This search covers 11 crystals that contain gallium. The goal is a formation energy of -0.14 eV/atom, within 0.03 eV/atom. Each candidate is calculated in turn with AM05 in Quantum ESPRESSO. For reference, the table gives the mean nearest-neighbour distance of all candidates. The numbers are from earlier calculations.

| candidate | mean nearest-neighbour distance (Å) |
|---|---|
| GaInSbAs (R3m) | 2.5529 |
| Ga4SbAsP2 (P-42m) | 2.4308 |
| GaInBiAs (R3m) | 2.5787 |
| YGaN2 (P4/mmm) | 2.3050 |
| ZnGa3 (Cu3Au type) | 2.8598 |
| AlGaInSb3 (P3m1) | 2.6838 |
| TiGaFeCo (F-43m) | 2.4775 |
| Ga2PN (P3m1) | 2.0657 |
| GaInBP3 (P3m1) | 2.2001 |
| AlGaIn2AsP3 (Amm2) | 2.4356 |
| YGaN2 (P-4m2) | 2.0677 |

Candidates are chosen with one trend in mind. In earlier results for crystals that contain gallium, those with a larger mean nearest-neighbour distance mostly show a higher formation energy. The search starts with ZnGa3. The result is 0.03 eV/atom. The value is too high. The next crystal, AlGaInSb3, has a smaller mean nearest-neighbour distance of 2.6838 Å. The result is -0.09 eV/atom. From a straight line through the last two results, the mean nearest-neighbour distance should be about 2.6105 Å. GaInBiAs, with 2.5787 Å, is the nearest one left. It gives -0.09 eV/atom. The last result is too high. A smaller mean nearest-neighbour distance should help, so GaInSbAs (2.5529 Å) is calculated. It gives -0.18 eV/atom. The search ends here without a match. Based on the results so far and the rule that guided the search, the wanted crystal should have a mean nearest-neighbour distance between 2.5529 Å and 2.5787 Å. None of the untried candidates falls in that range. The closest result was that of GaInSbAs, at -0.18 eV/atom.